Searching among crystals of space group Cm for a target minimum direct gap

The question here is which of 12 crystals of space group Cm has a minimum direct gap of 1.460 eV, within 0.070 eV. The minimum direct gap is calculated for one candidate at a time with TPSS in VASP. Structural relaxation had already been done with r2SCAN, and the calculations use those structures. Each candidate's mean atomic mass is known in advance, as the following table shows.

| candidate | mean atomic mass (u) |
|---|---|
| Si4PbC5 | 38 |
| Ba2SrTi3O9 | 43 |
| MgCd2HgS4 | 72 |
| MgCd2HgTe4 | 120 |
| Zr2TiGeO8 | 36 |
| Al5InSb5As | 78 |
| Si7GeC8 | 23 |
| MgZnCd2Se4 | 79 |
| AlGa5As2P4 | 54 |
| AlGa3B2N6 | 28 |
| MgZnCd2S4 | 55 |
| MgCd2HgSe4 | 96 |

As earlier results for crystals of space group Cm show, those with a higher mean atomic mass tend to have a smaller minimum direct gap, which serves as a guide in choosing candidates.

Starting with Al5InSb5As, the calculation gives 0.744 eV. The result is too low, so the next candidate should have a lower mean atomic mass: AlGa5As2P4, at 54 u, which gives 1.464 eV. This crystal is therefore the one that was sought.